At which biaxial strain in the (100) plane does the minimum direct gap of SiGeN2O (P2_1) come to 3.75 eV, within 0.02 eV? We answered this with PBE calculations in VASP. Only -0.75, 0, +0.75 and +1.5 % are available as settings for the runs.

A first calculation at 0 % yields 3.64 eV.

The value is too low, and one run does not show which way to go. A run at -0.75 % gives 3.74 eV.

The result is close enough to 3.75 eV, so no further runs were needed.